## Finding a crystal with a given change in volume per atom among point defects in crystals that contain arsenic

Among 12 point defects in crystals that contain arsenic, the task is to identify a crystal whose change in volume per atom equals 1.275 % within 0.200 %. Each candidate in turn is calculated with PBE in GPAW.

For each candidate, the distance to the site's neighbours is already known from earlier calculations. These values are listed below.

| candidate | crystal structure | defect | mean distance to neighbours (Å) |
|---|---|---|---|
| Ga4InAs5 | R3m | Be-doped, cell of 30 atoms | 2.3192 |
| Ga2SbAs | R3m | 14.3% Sn | 2.6188 |
| GaAs | zinc blende | Fe-doped, cell of 32 atoms | 2.4081 |
| Al5Sb2As3 | C2 | Te-doped, cell of 30 atoms | 2.7596 |
| InAs | zinc blende | 25% Ge | 2.6548 |
| Zr2AlAsTe2 | P-4m2 | Ga-doped, cell of 24 atoms | 2.7992 |
| GaAlAs2 | Cm | 5.56% Si | 2.4239 |
| GaInSbAs | R3m | 14.3% Se | 2.7654 |
| AlGaInAs3 | P3m1 | B-doped, cell of 24 atoms | 2.2210 |
| Al2Ga3InAs6 | P3m1 | Cd-doped, cell of 48 atoms | 2.6146 |
| ZnAs | Pbca | 12.5% Ga | 2.6871 |
| Ga2InAs3 | P3m1 | Zn-doped, cell of 24 atoms | 2.4841 |

For point defects in crystals that contain arsenic, it is known from earlier results that the distance to the site's neighbours and the change in volume per atom mostly rise together: those with a larger distance to the site's neighbours tend to have a larger change in volume per atom. This served as a guide in choosing. The first candidate is Ga2SbAs with 14.3% Sn, and its change in volume per atom comes out as -0.004 %. As this is below the target, the next candidate is GaInSbAs with 14.3% Se, whose distance to the site's neighbours of 2.7654 Å is larger. Its calculation yields 1.378 %. This value meets the target within the tolerance, so this crystal is the one being looked for.